Among 9 crystals that contain selenium, which one reaches a Debye temperature of 258 K, to within 3 K? Candidates are calculated one by one with PET-MAD-S 1.6 in UPET 0.3.1.

The following table gives the known mean atomic mass for every candidate.

```
candidate	mean atomic mass (u)
MgCu2SeS2 (I-4m2)	49.1
Zn3Hg2SeS4 (Imm2)	80.5
Sn8Pb2Te5Se5 (Cm)	119.8
HgPbSe2 (P4/mmm)	141.4
Mg3Zn3Te5Se (P3m1)	82.2
MgSe (rock salt)	51.6
CaWSe4 (I4_1/a)	90.0
SnSeS (Imma)	76.6
Sn6Te3Se2S (C2/m)	107.1
```

Among crystals that contain selenium, the mean atomic mass and the Debye temperature have mostly moved in opposite directions in earlier results: where the mean atomic mass is higher, the Debye temperature is usually lower. The search uses this as a guide.

Starting with CaWSe4, the Debye temperature is 178 K.

Since the value is too low, a lower mean atomic mass is needed. MgCu2SeS2 has 49.1 u and gives 256 K.

So this is the crystal that fits the target of 258 K. The search ends after two runs.